The task here is to find the biaxial strain in the (0001) plane that brings the density of LiNbO3 (R-3c) to 4.50 g/cm³, with a tolerance of 0.01 g/cm³. The answer comes from calculations with PBE using VASP 6.6.1. Calculations are available only at the following settings: 0, +0.5, +1 and +1.5 %.

Our starting point is 0 %, which gives 4.53 g/cm³.

The value so far is too high. Since stretching a crystal usually lowers its density, the next setting should lie on the side this indicates, so we try +1 %. It gives 4.47 g/cm³.

A linear estimate from the last two runs puts the target at about +0.50 %. The nearest setting we can use is +0.5 %, and it gives 4.50 g/cm³.

The search therefore ends after three runs, since the result is within the tolerance.